**GeSnO4 (C2): adjusting pressure to obtain a required volume per atom**

The volume per atom of GeSnO4 (C2) is to be brought to 13.607 Å³, within 0.200 Å³, by adjusting the pressure. All runs use PBEsol in Quantum ESPRESSO. The runs were restricted to 0, 2.5, 5 and 7.5 GPa, and no other settings can be evaluated.

The search begins at 7.5 GPa, which gives 13.110 Å³. At this stage the result is too low. It is known that pressure lowers the volume per atom. The search therefore moves to 2.5 GPa, where the value is 14.462 Å³.

A straight line through the last two runs reaches the target at about 5.7 GPa. The nearest available setting, 5 GPa, gives 13.721 Å³. With this result inside the tolerance, the search stops.